### Dependence of the ionisation energy of Ga3InSbAs3 (Cm) on thickness of a film with (010) faces

At which thickness of a film with (010) faces does Ga3InSbAs3 (Cm) reach an ionisation energy of 5.14 eV, within 0.01 eV? This is determined by calculations with WC in GPAW. Crystal structures were relaxed with PBEsol before these calculations. No runs are provided outside the set 4.2, 6.3, 8.3 and 10.4 Å.

Run 1: 6.3 Å, result 4.93 eV.
Too low. To find the direction, the next run is made at 4.2 Å, giving 5.13 eV.
This value meets the target within the tolerance, and the search is finished after two runs.